### Screening crystals that contain germanium by volume per atom

Which of 9 crystals that contain germanium reaches a volume per atom of 12.4 Å³, within 0.6 Å³? We answer by computing candidates in turn with PBEsol in GPAW 26.7.0. For guidance, the known mean atomic mass of each candidate appears below.

| candidate | structure | mean atomic mass (u) |
|---|---|---|
| CaGeH6 | R-3 | 14.8 |
| HfGeO3 | cubic perovskite | 59.8 |
| CoSiGe | half-Heusler | 53.2 |
| CoGe | P6/mmm | 65.8 |
| Sc2GeTe4 | Cccm | 96.1 |
| Si3Ge3SnC | Cm | 54.1 |
| RbLiGe2 | Imm2 | 59.4 |
| MgGe2SnO7 | C2 | 36.4 |
| LiFe6Ge4 | R-3m | 57.5 |

Among crystals that contain germanium, those with a higher mean atomic mass mostly have a larger volume per atom, according to earlier results. The search uses this trend. We start with CaGeH6, which gives 9.5 Å³. The result is too low. We therefore pick a crystal with a higher mean atomic mass: MgGe2SnO7, at 36.4 u. It gives 12.3 Å³. The target, 12.4 Å³, is thus met by this crystal. In total the search took two runs.